**Finding the pressure that gives AsI3 (R-3) the wanted minimum direct gap**

Using PBEsol+D3 in GPAW, we look for the pressure at which the minimum direct gap of AsI3 (R-3) equals 2.01 eV to within 0.02 eV. Before the calculations, all structures were relaxed with a different method, r2SCAN+D3(BJ). Keep in mind that calculations are available only at 0, 0.5, 1 and 1.5 GPa, so the answer has to be one of these settings.

We start at 0 GPa and obtain 2.15 eV.

Result of the first run, at an extreme setting: too high. Settings on one side are therefore excluded, and 0.5 GPa is run next. It gives 2.04 eV.

Since the last step helped but did not reach the target, we push on to 1 GPa and get 1.96 eV.

No setting meets the tolerance. The target of 2.01 eV lies between the results for 0.5 GPa and 1 GPa, which are neighbouring settings, but neither result is close enough. The closer of the two is 0.5 GPa, with 2.04 eV. A straight line between the two results reaches 2.01 eV at about 0.69 GPa.

To close, the table shows all runs in the order in which they were made.

```json
[
  {"pressure (GPa)": 0, "minimum direct gap (eV)": 2.15},
  {"pressure (GPa)": 0.5, "minimum direct gap (eV)": 2.04},
  {"pressure (GPa)": 1, "minimum direct gap (eV)": 1.96}
]
```